# Finding the share of O replaced by Br that gives BaO (NiAs type) a set lattice parameter c

We want to find the share of O replaced by Br at which the lattice parameter c of BaO (NiAs type) reaches 6.7498 Å, within 0.0070 Å. We answer this with calculations using r2SCAN in the unnamed code. Only the following settings are possible for the runs: 0, 2.78, 4.17 and 6.25 %.

The first result, at 0 %, is 6.6163 Å. The search started at one end of the range, and the result was too low. That leaves only the settings on one side. I chose 2.78 % for the next run. The result was 6.6689 Å. A linear estimate from the last two runs gives about 7.1 %. The closest setting we have is 6.25 %. The run there gives 6.7472 Å. This result is within the tolerance. The search took three runs in total.